### Reaching a set mean nearest-neighbour distance in Mg2TiGeO6 (R3) by changing the biaxial strain in the (0001) plane

For Mg2TiGeO6 (R3), which biaxial strain in the (0001) plane brings the mean nearest-neighbour distance to 1.8848 Å, within 0.0010 Å? We calculate it with PET-OMAD-S, using UPET. The available runs are at -3, -2, -1 and 0 % only.

The first run, at 0 %, gives 1.9015 Å. The current value is too high, and stretching a crystal usually moves its atoms apart. So the next run uses -1 %. The result is 1.8930 Å.

The linear estimate from the last two runs is about -2.0 %. The nearest setting we can use is -2 %: 1.8846 Å. This is close enough to 1.8848 Å, within the tolerance. The search ends after three runs.